Question: which of 12 crystals that contain neodymium reaches an elastic constant C11 of 350.4 GPa, within 10.0 GPa? I compute candidates one by one using PET-OMat-S in UPET. I start from the mean nearest-neighbour distances of the candidates, which earlier calculations provide:

```json
[
  {"candidate": "NdFeAgSi3", "structure": "P-6m2", "mean nearest-neighbour distance (Å)": 2.58},
  {"candidate": "LaNdH6", "structure": "R-3m", "mean nearest-neighbour distance (Å)": 2.36},
  {"candidate": "LiNd2AgBi4", "structure": "P-4m2", "mean nearest-neighbour distance (Å)": 3.12},
  {"candidate": "NdNiO3", "structure": "cubic perovskite", "mean nearest-neighbour distance (Å)": 2.07},
  {"candidate": "LiNdMgHg", "structure": "F-43m", "mean nearest-neighbour distance (Å)": 3.16},
  {"candidate": "NdSn2Pb", "structure": "P4/mmm", "mean nearest-neighbour distance (Å)": 3.42},
  {"candidate": "Nd2AlFeO6", "structure": "Fm-3m", "mean nearest-neighbour distance (Å)": 2.04},
  {"candidate": "NdFeCuSi3", "structure": "P-6m2", "mean nearest-neighbour distance (Å)": 2.53},
  {"candidate": "RbNdMgHg", "structure": "F-43m", "mean nearest-neighbour distance (Å)": 3.51},
  {"candidate": "NdFeS3", "structure": "cubic perovskite", "mean nearest-neighbour distance (Å)": 2.46},
  {"candidate": "Sr2NdIn", "structure": "Heusler", "mean nearest-neighbour distance (Å)": 3.66},
  {"candidate": "KNdMgHg", "structure": "F-43m", "mean nearest-neighbour distance (Å)": 3.43}
]
```

I rely on a trend from earlier results for crystals that contain neodymium: those whose mean nearest-neighbour distance is larger mostly have an elastic constant C11 that is lower.

Starting with NdSn2Pb, I obtain 60.8 GPa. Too low. I pick NdNiO3, with a smaller mean nearest-neighbour distance of 2.07 Å, and get 320.4 GPa. The result is below the target. Next is Nd2AlFeO6, whose mean nearest-neighbour distance is smaller at 2.04 Å. It gives 346.1 GPa. This is the crystal I was looking for, so the search ends here.